For MnFeNiPt (Pmmm), the biaxial strain in the (001) plane was sought at which the volume per atom equalled 12.17 Å³ to within 0.01 Å³. The volume per atom was calculated with PBEsol using VASP. Only the settings -0.75, 0, +0.75 and +1.5 % were accessible to the calculations.

At 0 %, the initial calculation yielded 12.25 Å³. The current value was too high, and because stretching a crystal usually gives it more volume, the search turned to the side this implied. At -0.75 % the result was 12.16 Å³. The value was within the tolerance, so the search concluded after two runs.